### Tuning the volume per atom of AlAgTe2 (I-42d) by pressure

Using VASP and HSE06, a series of runs was performed on AlAgTe2 (I-42d) to locate the pressure at which its volume per atom equals 28.4 Å³ within 0.1 Å³. Only the following settings can be computed: 0, 1.5, 3 and 4.5 GPa.

The search begins at 0 GPa, where the result is 30.8 Å³. The result up to this point is too high. Given that pressure lowers the volume per atom, the setting 1.5 GPa is taken next, and it gives 29.9 Å³. A linear estimate from the last two results places the target near 4.0 GPa, so the next run is made at 4.5 GPa, yielding 28.4 Å³. This result is close enough to the target, within the stated tolerance, and the search ends at this point.

All of the runs discussed so far are collected in the table below, in chronological order.

| pressure (GPa) | volume per atom (Å³) |
|---|---|
| 0 | 30.8 |
| 1.5 | 29.9 |
| 4.5 | 28.4 |